Using MACE-MPA-0 in MACE, I search for the share of Si replaced by Ge at which the formation energy of NaGaSi2O6 (C2/c) equals −2.6059 eV/atom, within 0.0300 eV/atom. For this question, I am limited to 0, 25, 50, 75 and 100 %.

A run at 25 % comes first, and it yields −2.4307 eV/atom. Since the result lies above the target and one run says nothing about the direction, I add a run at 0 %, which gives −2.6048 eV/atom. That is close enough to the target of −2.6059 eV/atom, and I stop after two runs.